Finding the biaxial strain in the (100) plane that gives HfO2 (P4_2/nmc) a target volume per atom

At what biaxial strain in the (100) plane does the volume per atom of HfO2 (P4_2/nmc) reach 11.311 Å³, to within 0.030 Å³? This is answered with a series of revTPSS calculations in VASP 6.6.1. No intermediate settings are available, as runs are limited to -2.4, -1.2, 0, +1.2 and +2.4 %.

We start at +1.2 %, which gives 11.139 Å³.

At this point the result is too low. It is known that stretching a crystal usually gives it more volume, so the search moves to +2.4 %, obtaining 11.299 Å³. As this falls within the tolerance, the search is complete after two runs.